At which biaxial strain in the (001) plane does the mean nearest-neighbour distance of Si4GeSn (Imm2) reach 2.449 Å, within 0.001 Å? This is answered with GFN1-xTB calculations in tblite. Runs are available only at -2.25, -1.5, -0.75 and 0 %.

At -1.5 % the result is 2.443 Å.
The value is too low. Since stretching a crystal usually moves its atoms apart, the next setting is -0.75 %, which gives 2.449 Å.
This is within tolerance. The search ends.